Find which of 13 crystals that contain molybdenum has a formation energy within 0.0500 eV/atom of −0.6406 eV/atom. Each candidate is calculated in turn, using rVV10 in the unnamed code.

For reference, earlier calculations provide the volume per atom of every candidate:

| candidate | volume per atom (Å³) |
|---|---|
| NbMoSeS3 (Pm) | 19.814 |
| WMo3Te8 (Pmm2) | 26.602 |
| TaMoSe4 (Cm) | 21.961 |
| MoTe2 (P6_3/mmc) | 26.586 |
| Hf3MoS8 (P-3m1) | 21.614 |
| MoS2 (P6_3/mmc) | 18.533 |
| TiReMo2Te8 (Pmm2) | 26.795 |
| WMoTe4 (Pmma) | 26.620 |
| VMoO5 (P4/n) | 13.322 |
| NbMoS4 (Cm) | 19.104 |
| ReMo3S8 (Pmm2) | 18.470 |
| HfMoS4 (P-6m2) | 20.451 |
| TiMo3Se3S5 (P3m1) | 19.628 |

Among crystals that contain molybdenum, a larger volume per atom has mostly gone with a higher formation energy in earlier results, and we use this to choose. Candidate 1 is WMoTe4, with a formation energy of −0.0774 eV/atom. The value is too high. Moving to a smaller volume per atom, TaMoSe4 (21.961 Å³) gives −0.6572 eV/atom. This is the crystal we were looking for, so the search ends here.